### Matching a wanted density within crystals of four elements

The 12 crystals of four elements are searched for a density of 6.861 g/cm³, within 0.200 g/cm³, by calculating one candidate at a time with PBEsol in CP2K.

The candidates, with their known mean atomic mass:

| candidate | mean atomic mass (u) |
|---|---|
| Al3GaIn6P10 (C2) | 57 |
| PtGeTeSe (P4/mmm) | 119 |
| BiSbAs2O10 (P-1) | 46 |
| BaScAg2Sb4 (P4mm) | 111 |
| Al2GaInSb4 (P-42m) | 91 |
| La2LuAlO6 (R-3) | 58 |
| HfTiSi2S8 (I-4m2) | 45 |
| BaIn2AgIr (I4mm) | 133 |
| Si4Ge2Pb3C5 (Cm) | 67 |
| PdRuSiGe (P2_1) | 77 |
| Cd2SiGeO6 (R3) | 42 |
| Li2NbBiSe6 (R-3) | 79 |

Among crystals of four elements, those with a higher mean atomic mass have mostly had a higher density in earlier results, and the choice of candidates follows this. Starting with Li2NbBiSe6 gives 5.774 g/cm³. Too low, hence a higher mean atomic mass. Al2GaInSb4, at 91 u, gives 4.834 g/cm³. The result for Al2GaInSb4 goes the wrong way, showing that mean atomic mass is not all that counts. The search continues. To bring the value up, PtGeTeSe with a higher mean atomic mass (119 u) is calculated next: 9.212 g/cm³. A linear estimate from the last two results places the target near a mean atomic mass of 104 u. The closest remaining candidate is BaScAg2Sb4, at 111 u, giving 6.980 g/cm³. This crystal meets the target 6.861 g/cm³ within the tolerance and ends the search after four runs.